To find the strain along [010] under uniaxial stress that brings the uniaxial stress of Ge2N2O (Cmc2_1) to 1.3 GPa (within 0.3 GPa), I ran a series of PBEsol calculations in the unnamed plane-wave code. Runs are only possible at -2, -1, +1 and +2 %, so I'll stick to those.

I started at +2 % and got 3.0 GPa.

The result so far is too high, and more stretching needs more tensile stress. That points to −1 %, and the run there gave −1.4 GPa.

The straight line through the last two results hits the target around +0.8 %. The closest setting is +1 %, and that gives 1.4 GPa.

Since this is within the tolerance, I ended the search here.